Calculations with PBEsol in GPAW are used to find the pressure that gives Zn2SeS (R3m) a density of 4.935 g/cm³, with a tolerance of 0.010 g/cm³. Runs are available at 0, 1.5, 3 and 4.5 GPa and at no intermediate or further settings.

At 0 GPa, the first calculation gives 4.845 g/cm³. Because pressure raises the density, a value that is too low indicates which side to search. The next setting was 3 GPa, and the result was 5.033 g/cm³. Drawing a straight line through the last two points puts the target near 1.4 GPa. The run at 1.5 GPa, the nearest available setting, gives 4.941 g/cm³. Since this is close enough to 4.935 g/cm³, the search is complete.